Finding the biaxial strain in the (001) plane that gives CaZrC4 (P-1) a target density

We want to find the biaxial strain in the (001) plane at which CaZrC4 (P-1) has a density of 3.885 g/cm³, give or take 0.005 g/cm³. The runs use PBEsol in the unnamed code. Only the following settings are available for runs: 0, +1.2, +2.4 and +3.6 %.

At 0 %, the first calculation comes out at 3.921 g/cm³. The result so far is too high. Since stretching a crystal usually lowers its density, the next run moves to +2.4 %, which gives 3.848 g/cm³. A linear estimate from the last two runs suggests +1.2 %. The nearest setting on offer is +1.2 %, and it gives 3.885 g/cm³. That is close enough to 3.885 g/cm³, and the search ends after three runs.